There are 9 crystals that contain germanium to choose from. We want one with a density of 3.7 g/cm³, give or take 0.2 g/cm³. Each candidate is calculated in turn with PET-MAD-S 1.6 in UPET 0.3.1.

The table below gives the mean atomic mass of each candidate, which is known in advance.

| candidate | mean atomic mass (u) |
|---|---|
| ZrTaSi2Ge2 (C2) | 79 |
| Ru2SiGe (Heusler) | 76 |
| MgGeBiP (R3m) | 84 |
| ZrSi3Ge4 (P3m1) | 58 |
| Si3GeSnC3 (Pm) | 39 |
| SrRh2Ge2 (I4/mmm) | 88 |
| Si7Ge4C3 (R3m) | 37 |
| Hf2Si6Ge3C5 (P3m1) | 50 |
| Ti2Ge (R-3m) | 56 |

The choice follows a trend seen in earlier results for crystals that contain germanium. In these crystals, the density mostly rises with the mean atomic mass. A higher mean atomic mass usually means a higher density.

1. The search begins with Hf2Si6Ge3C5. The calculation gives 5.8 g/cm³.
2. That is too high. So the next crystal should have a lower mean atomic mass. We pick Si7Ge4C3, with 37 u. It gives 3.8 g/cm³.

This crystal is the one that was sought, and the search stops.